Among 9 crystals of four elements, one with a Young's modulus of 52 GPa within 10 GPa is sought. The calculations use PET-MAD-S 1.6 in UPET, one candidate at a time. Each candidate's volume per atom, taken from earlier calculations, appears in the following table.

| candidate | volume per atom (Å³) |
|---|---|
| HfSiGe2O8 (Cmm2) | 9.716 |
| ScAl6InN8 (Cm) | 11.507 |
| NbWAsC (Pmma) | 14.180 |
| Zn3Hg5Se4S4 (Cm) | 25.200 |
| Sc6GaInN8 (Fmm2) | 13.219 |
| TiGaAgRu (I-4m2) | 15.062 |
| Al4Cd2Se3S5 (Cm) | 20.706 |
| AlGaWO6 (P-42_1m) | 9.991 |
| Al8GaInSb10 (Cm) | 29.977 |

For crystals of four elements, earlier results indicate that Young's modulus mostly falls where volume per atom is larger. The search uses this to pick candidates.

The search begins with TiGaAgRu, which gives 127 GPa. Since the result is above the target, Al4Cd2Se3S5 is chosen next for its larger volume per atom of 20.706 Å³. Its result is 86 GPa. Joining the last two results by a straight line gives a volume per atom of about 25.386 Å³. Zn3Hg5Se4S4, with 25.200 Å³, is nearest among those left and yields 47 GPa. That matches 52 GPa closely enough, so the search stops after three runs.